Which of 10 crystals of space group Pmm2 has a net spin moment per atom of 0.89 μB, to within 0.04 μB? The net spin moment per atom is calculated for one candidate at a time, with r2SCAN in VASP. Structural relaxation was done beforehand, with PBE. From previous calculations we already know the density of states near the Fermi level of each candidate. These values are collected in the following table.

| candidate | DOS within 0.2 eV of the Fermi level (states/eV per atom) |
|---|---|
| ZnFeNiAu | 0.63 |
| Fe3Ni5 | 0.84 |
| Ba2NbFeO6 | 0.14 |
| MnAuIr2 | 0.83 |
| KTiTeO | 0.19 |
| Ca2NbFeO6 | 0.10 |
| MnCo2Au | 0.83 |
| FeNi2Ir | 0.68 |
| CoNiPd2 | 0.83 |
| FeCoNi2 | 0.90 |

Earlier results for crystals of space group Pmm2 show that those with a higher density of states near the Fermi level mostly have a larger net spin moment per atom, and we use this to guide the choice.

The search begins with Ba2NbFeO6, for which the result is 0.47 μB. The result is below the target, so we move to a crystal with a higher density of states near the Fermi level. We choose ZnFeNiAu (0.63 states/eV per atom), which gives 0.90 μB. That matches the target of 0.89 μB within the tolerance, and the search is complete after two runs.